### The maximum zone-centre phonon frequency without LO shift of crystals that contain phosphorus and the choice of one crystal to match a target

Out of 15 crystals that contain phosphorus, the aim was to find one with a maximum zone-centre phonon frequency without LO shift of 332.45 cm⁻¹, allowing 10.00 cm⁻¹. Candidates were calculated one after another with PET-MAD-S 1.6 in UPET 0.3.1.

Each candidate's mean nearest-neighbour distance had been calculated earlier. The values were as follows.

\begin{tabular}{lr}
\hline
candidate & mean nearest-neighbour distance (Å) \\
\hline
In2AsP (P3m1) & 2.59 \\
SrPdP (P6\_3/mmc) & 2.69 \\
GaIn5P6 (Cm) & 2.47 \\
Ga3PN2 (Cmc2\_1) & 2.03 \\
Al6Sb3As2P (Cm) & 2.49 \\
AlGa2As2P (I-4m2) & 2.41 \\
Al5SbAsP3 (R3m) & 2.41 \\
ZnPbP2 (P-4m2) & 2.45 \\
AlGa4InP6 (P3m1) & 2.38 \\
ScP (rock salt) & 2.66 \\
Be3GaBi2P (P-6m2) & 2.39 \\
ScGaP2 (R-3m) & 2.59 \\
AlGa2In3P6 (P3m1) & 2.43 \\
Ga5SbAs3P (Cm) & 2.44 \\
SrHfP6 (Cm) & 2.35 \\
\hline
\end{tabular}

Among crystals that contain phosphorus, earlier results showed that the maximum zone-centre phonon frequency without LO shift was mostly lower where the mean nearest-neighbour distance was larger. The search followed this trend. A first run was made for ZnPbP2, giving 302.48 cm⁻¹. Since the value was below the target, the search moved to a smaller mean nearest-neighbour distance with AlGa2As2P, at 2.41 Å, which gave 386.16 cm⁻¹. A straight line through the last two results put the target at a mean nearest-neighbour distance of about 2.44 Å. Of the remaining candidates, Ga5SbAs3P came nearest, at 2.44 Å, and gave 336.20 cm⁻¹. The search was finished after three runs: the value for Ga5SbAs3P came to 336.20 cm⁻¹.